For ZrHfN (Pm), the aim is to find the biaxial strain in the (001) plane at which the strain normal to the plane becomes 2.378 %, within 0.200 %. This was done with PET-OMat-S, using UPET. Keep in mind that we can run it at -1.5, -0.75, +0.75 and +1.5 %, and at no other setting.

I started at +1.5 %, which gave −1.595 %. Up to now the value is too low. It is known that a crystal that is stretched in a plane usually gets thinner across it. Following that, the search moves on to −0.75 %, where the result is 1.581 %. A linear estimate from the last two runs gives about −1.31 %. The next run was therefore at −1.5 %, the nearest available setting, with a result of 2.318 %. This result is close enough to 2.378 %, so no further runs are needed. The search took three runs in total.